## Finding the strain along [11-20] under uniaxial stress at which BN (wurtzite) reaches a given band gap

Using PBEsol in VASP 6.6.1, we search for the strain along [11-20] under uniaxial stress at which the band gap of BN (wurtzite) lies within 0.020 eV of 4.862 eV. In this exercise the calculations can be carried out only at the settings -3, -2, -1 and 0 %, so the answer must be chosen from among these values.

Our first run is made at 0 %, and it gives 4.949 eV. The value from the first run, made at an extreme setting, is too high. Because no setting lies further out on that side, the search must turn toward the others, and the next run, with -1 %, gives 4.858 eV. This falls within the tolerance, and with it the search ends after two runs in all.